## Matching a required minimum direct gap within crystals that contain lead

Among 15 crystals that contain lead, one with a minimum direct gap of 3.812 eV, within 0.100 eV, is sought. Calculations use PBE0@PBE in GPAW, one candidate per run. Structures: relaxed in advance with PBEsol, not with the method used for these values. The mean atomic mass of each candidate is already known and is listed below.

```
candidate	structure	mean atomic mass (u)
NbPb2SbO6	Amm2	73
SrZr2PbO6	Fm-3m	57
BaZr2PbO6	Amm2	62
Pb5TeS4	I4/m	129
Mg7PbTe2Se6	Amm2	69
WPbO4	I4_1/a	76
Cs2SnPbI6	P4/m	135
CaPbTe2	R-3m	126
BaSn2PbS4	C2/m	89
Mg3Pb3Se2S4	Cm	82
TaAlPb2O6	P4/mmm	72
Si5PbC6	P3m1	35
SiPbC2	R3m	65
BaSn3Pb2O9	P4/mmm	70
BaSn2PbO6	Pmm2	68
```

Guide for crystals that contain lead: a higher mean atomic mass mostly means a smaller minimum direct gap, according to earlier results. The first candidate is Cs2SnPbI6, with a minimum direct gap of 1.931 eV. The result is below the target, so the next candidate has a lower mean atomic mass: BaSn2PbS4, at 89 u. It gives 1.848 eV. The value for BaSn2PbS4 is further from the target than before, which the rule of thumb does not predict. Other factors besides the mean atomic mass apply, and the search proceeds. Since the value falls short of the target, SrZr2PbO6 is chosen next for its lower mean atomic mass of 57 u. Result: 5.292 eV. Since the value exceeds the target, Mg3Pb3Se2S4 is chosen next for its higher mean atomic mass of 82 u. Result: 2.398 eV. By a linear estimate from the last two results, the target lies at a mean atomic mass near 70 u. BaSn3Pb2O9, at 70 u, is the closest remaining candidate and gives 3.827 eV. This crystal is the one sought. The search is complete.